## Locating a prescribed band gap within crystals of three elements

This section searches 9 crystals of three elements for a band gap of 2.602 eV, with a tolerance of 0.100 eV. The calculations use PBEsol+D3(BJ) in SIESTA and proceed candidate by candidate. Before these calculations, the structures were relaxed with PBE.

The following table gives the known mean atomic mass of each candidate.

```
candidate,structure,mean atomic mass (u)
GaIn3N4,Cm,59
MgSnAs2,I-42d,73
Mg2SeS,R3m,40
SiGeO4,P6_3mc,27
AlGaO3,R3c,29
LaClO,P4/nmm,63
Ga3SbAs2,P3m1,80
Zn3Se2S,P3m1,64
Hg3SiO5,P4/nmm,79
```

Among crystals of three elements, a higher mean atomic mass has in earlier results mostly gone together with a smaller band gap. The search draws on this tendency.

The search starts with Ga3SbAs2. The result is 0.000 eV. The value lies below the target. A lower mean atomic mass is called for, and Mg2SeS, at 40 u, gives 2.573 eV. This lies within the tolerance. This crystal is the one that was sought.